# Setting the density of Ga5SbAs4 (Cm) through the choice of strain along [010] under uniaxial stress

Find the strain along [010] under uniaxial stress for which the density of Ga5SbAs4 (Cm) is 5.073 g/cm³, to within 0.006 g/cm³. The density comes from PET-OMat-S calculations in UPET. The available settings are 0, +1.5, +3 and +4.5 %. There are no runs at any other setting.

We start at 0 %. That gives 5.117 g/cm³. The value so far is too high. Since stretching a crystal usually lowers its density, the next setting to try is +3 %, on the side that this points to. It gives 5.037 g/cm³.

A straight line through the last two runs reaches the target at about +1.6 %. The nearest available setting is +1.5 %, which gives 5.076 g/cm³. This lies within the tolerance of the target, and the search is done.